**Tuning GaPt3 (Cu3Au type) to a chosen lattice parameter c by varying the share of Ga replaced by Sn**

The question here is at which share of Ga replaced by Sn the lattice parameter c of GaPt3 (Cu3Au type) reaches 6.956 Å, within 0.010 Å. We answer it with PET-OMat-S calculations in UPET. Runs can be done at 0, 33.3, 66.7 and 100 %, but not at any setting in between or beyond.

A first calculation at 33.3 % yields 6.888 Å. We are below the target, and with only one run we cannot say which way to go. Trying 66.7 % gives 6.958 Å. That is close enough to the target of 6.956 Å, so the search ends after two runs. If we interpolate between the runs, the value of exactly 6.956 Å falls at about 65.7 %.